Calculations with PBEsol in Quantum ESPRESSO 7.5 are used to identify which of 9 crystals that contain zirconium reaches a formation energy of -0.780 eV/atom, within 0.100 eV/atom, by taking the candidates one at a time. Before the search begins, it helps to recall the mean nearest-neighbour distance of each candidate, which earlier calculations have already provided. These values are given in the following table.

<table>
<tr><th>candidate</th><th>structure</th><th>mean nearest-neighbour distance (Å)</th></tr>
<tr><td>Zr2AlC</td><td>P6_3/mmc</td><td>2.4663</td></tr>
<tr><td>ZrSi6Ge2C5</td><td>R3m</td><td>2.0488</td></tr>
<tr><td>ZrHf2MoN4</td><td>P-6m2</td><td>2.2381</td></tr>
<tr><td>ZrTi2PbO6</td><td>P4/mmm</td><td>2.0769</td></tr>
<tr><td>ZrHfTi2O8</td><td>C222</td><td>1.9781</td></tr>
<tr><td>ZrHf2MoN4</td><td>P2/m</td><td>2.2117</td></tr>
<tr><td>Ba2Zr2Co3O8</td><td>I4/mmm</td><td>2.0859</td></tr>
<tr><td>ZrTiPb2O6</td><td>I4mm</td><td>2.0492</td></tr>
<tr><td>Zr2HfNbO8</td><td>P-4m2</td><td>2.0616</td></tr>
</table>

Among crystals that contain zirconium, a larger mean nearest-neighbour distance has mostly gone together with a higher formation energy in earlier results, and the search uses this to decide which candidate to try.

We start with ZrHf2MoN4 (P-6m2), for which the calculation gives -1.281 eV/atom. Being below the target, the result points toward a larger mean nearest-neighbour distance, so we calculate Zr2AlC (2.4663 Å) and find -0.719 eV/atom. Because this result meets the target of -0.780 eV/atom within the tolerance, this crystal is the one the search was after.